# Search over strain along [110] under uniaxial stress for a wanted density of HfO2 (P4_2/mnm)

Which strain along [110] under uniaxial stress gives HfO2 (P4_2/mnm) a density of 9.230 g/cm³ within 0.010 g/cm³? Runs with PBEsol in VASP answer this. The available settings are limited to 0, +1, +2 and +3 %.

Starting at 0 %, the result is 9.444 g/cm³. As stretching a crystal usually lowers its density, a value that is too high points to +2 %. That run gives 9.307 g/cm³.

A straight line through the last two results points to about +3.1 %. The nearest setting, +3 %, gives 9.237 g/cm³. That matches 9.230 g/cm³ within tolerance, and the search stops here, after three runs.